How the biaxial strain in the (110) plane must be set to reach the wanted maximum zone-centre phonon frequency without LO shift in ZnGeP2 (I-42d)

Problem: at which biaxial strain in the (110) plane does the maximum zone-centre phonon frequency without LO shift of ZnGeP2 (I-42d) reach 401.3 cm⁻¹, to within 0.8 cm⁻¹? This is answered by calculations with r2SCAN in the unnamed plane-wave code. Calculations can only be run at the following settings: -1, -0.5, 0, +0.5 and +1 %.

We start at 0 % and obtain 393.6 cm⁻¹.

This is too low, and one run does not show which way to go, so a second run is made at −0.5 %. It gives 397.6 cm⁻¹.

A linear estimate from the last two runs puts the target near −0.96 %. We take the closest setting, −1 %, and obtain 401.7 cm⁻¹.

This is within the tolerance of the target, so the search ends here.